Aim of this series: the biaxial strain in its plane giving MoO3 (single layer) a minimum direct gap of 3.309 eV within 0.020 eV, found from runs with rSCAN in VASP 6.6.1. Structures used here came from an earlier relaxation with PBEsol. Settings available for the runs: 0, +0.75, +1.5 and +3 %. Nothing in between could be run.

A first calculation at 0 % gave 2.887 eV. The first run had used a setting at one end of the range, and its result was too low. Only settings on one side were left, so +1.5 % came next. It gave 3.105 eV. A straight line through the last two runs reached the target at about +2.90 %. The nearest available setting was +3 %, which gave 3.306 eV. The search ended here, since the result was inside the tolerance. Total: three runs.